### Tuning the lattice parameter a of Se (C2/m) by pressure

Search over pressure for Se (C2/m). Goal: lattice parameter a = 6.59 Å within 0.02 Å. Runs: PBE, GPAW. Runs are available only at 0, 1.5, 3, 4.5 and 6 GPa.

Initial setting 0 GPa, result 6.91 Å. 3 GPa was chosen next because pressure usually shortens the lattice parameters and the value so far is too high. It gives 6.73 Å. Estimate by straight line: 5.3 GPa. Next run at 6 GPa: 6.58 Å. That meets the tolerance. No further runs needed.